### Selecting among crystals that contain indium by volume per atom

The candidates are 12 crystals that contain indium, and the target is a volume per atom of 25.31 Å³, within 0.60 Å³. Calculations with PBEsol in VASP 6.6.1 treat them one at a time.

Each candidate comes with a known mean atomic mass, listed here.

| candidate | mean atomic mass (u) |
|---|---|
| AlInO3 (P6_3/mmc) | 38 |
| Al2InFe3Co6 (Immm) | 57 |
| In2NiAg3 (Pm) | 102 |
| Ga3In3As5P (Pmm2) | 80 |
| Al2InBi3 (P3m1) | 133 |
| Al3InAs2P2 (Pm) | 51 |
| Lu3InP (Pm-3m) | 134 |
| GaIn2 (CdI2 type) | 100 |
| Al2InBSb2P2 (Pmm2) | 61 |
| Ga3InP4 (Cm) | 56 |
| InCu7O4 (C2/m) | 52 |
| Sc9In2SnB3 (P-3m1) | 52 |

Earlier results for crystals that contain indium show that those with a higher mean atomic mass mostly have a larger volume per atom, and this guides the choice of candidates.

1. Al2InBSb2P2 comes first and gives 22.83 Å³.
2. The next candidate, Ga3In3As5P, has a higher mean atomic mass of 80 u, chosen because the last result was too low. Its result is 24.92 Å³.

This crystal is the one sought, which ends the search after two runs.